GaSb (zinc blende) and the shear strain between [001] and [110] needed for a target mean nearest-neighbour distance

To find where the mean nearest-neighbour distance of GaSb (zinc blende) comes to 2.6431 Å, within 0.0010 Å, we vary the shear strain between [001] and [110] and calculate each setting with r2SCAN in VASP 6.6.1. We can compute the crystal only at 0, +1.2, +2.4 and +3.6 %.

We start at 0 % and obtain 2.6556 Å.

No setting lies past the first one, and that first run gives a value that is too high. The search therefore turns to the remaining side and tries +2.4 %, which produces 2.6424 Å. This one is within the tolerance, and the search finishes.